Which biaxial strain in the (010) plane brings the volume per atom of Si3SnO8 (Immm) to 9.417 Å³? We accept anything within 0.030 Å³. To find out, we run rigid-ion Morse in LAMMPS. Nothing between the listed points is computed. The available settings are -3, -1.5, 0, +1.5 and +3 %.

At 0 %, the first run gives 9.250 Å³.

The value came out too low. What we know is that stretching a crystal usually gives it more volume. So +1.5 % is the sensible next step. It gives 9.414 Å³. That is close enough to the target. The search took two runs.